# Search over share of Se replaced by Te for a target volume per atom of Ga4Se3S (Cm)

To find out which share of Se replaced by Te brought the volume per atom of Ga4Se3S (Cm) to 26.37 Å³ (within 0.20 Å³), I did a series of calculations in MACE with MACE-MPA-0+D3(BJ). I was limited to runs at 0, 33.3, 66.7 and 100 %, so no intermediate settings were tried.

Starting at 100 %, I got 27.38 Å³.

The result from the first run, made at an end setting, was too high. Because no setting existed past that end, the search could only continue in one direction, and 66.7 % gave 26.28 Å³.

That was within the tolerance of the target, so the search stopped there.

Between the runs, an interpolation put the exact value of 26.37 Å³ at around 69.4 %.